Setting the minimum optical phonon frequency of TiH2 (fluorite) by means of the pressure

The question here is at which pressure the minimum optical phonon frequency of TiH2 (fluorite) reaches 1125.6 cm⁻¹, within 5.0 cm⁻¹. I answered it with PET-OMat-S calculations in UPET. Only a fixed set of settings could be run, namely 0, 3, 6 and 9 GPa.

The starting point was 0 GPa, where the value came out as 1082.0 cm⁻¹. At the extreme setting used first, the result came out too low. This left settings on one side only, and the following run, at 6 GPa, gave 1162.0 cm⁻¹. From a straight line through the previous two runs, I estimated about 3.3 GPa. The nearest setting available was 3 GPa, where the value came out as 1124.8 cm⁻¹. With this value inside the tolerance, I ended the search, having made three runs.